### Setting the minimum direct gap of PtSnS4 (P-3m1) through the biaxial strain in the (0001) plane

We want to know at which biaxial strain in the (0001) plane the minimum direct gap of PtSnS4 (P-3m1) comes to 1.290 eV, give or take 0.010 eV. The calculations were done with LDA in PySCF. The structures used here come from an earlier relaxation with PBE+D3(BJ), not with the method used for these values. Keep in mind that we can run it at -1, 0, +1 and +2 %, and at no other setting.

The first setting tried was 0 %, and it gave 1.246 eV.

This is below the target, but a single run doesn't show which way to move. A second run at +2 % gave 1.060 eV.

That went the wrong way. The next setting was -1 %, on the other side, and it gave 1.292 eV.

That meets the target within the tolerance, so there was no need to go further. In all, the search used three runs.